Using LDA in GPAW 26.7.0, we calculate the minimum direct gap of 10 crystals of space group P6_3/mmc one by one until one reaches 1.99 eV, within 0.07 eV.

The following table collects the mean nearest-neighbour distance of the candidates from earlier calculations.

| candidate | mean nearest-neighbour distance (Å) |
|---|---|
| Li3P | 2.432 |
| BaLiAs | 2.883 |
| GaCuO2 | 1.866 |
| ScAuO2 | 2.047 |
| ScInO3 | 2.056 |
| MoS2 | 2.377 |
| ScInS3 | 2.497 |
| KNbO2 | 2.228 |
| AlInO3 | 1.925 |
| ScInSe3 | 2.616 |

Earlier data on crystals of space group P6_3/mmc show a tendency that helps here. Those with a larger mean nearest-neighbour distance mostly have a smaller minimum direct gap, and the next candidate is chosen accordingly.

1. The search starts with BaLiAs, which gives 0.73 eV.
2. That is too low, so the next candidate has a smaller mean nearest-neighbour distance: Li3P, with 2.432 Å. It gives 2.00 eV.

The search ends with this crystal, after two runs.